The task is to find the share of Si replaced by Sn at which SiC (zinc blende) has a lattice parameter a of 4.49 Å, within 0.03 Å, using LDA in VASP 6.6.1. Calculations are available only at the following settings: 0, 25, 50, 75 and 100 %.

Starting at 0 %, the value comes out as 4.34 Å. Since the first run sat at the edge of the available settings and fell short, the next run uses 25 % from the remaining side. The result is 4.50 Å. With this value inside the tolerance, the search is complete after two runs.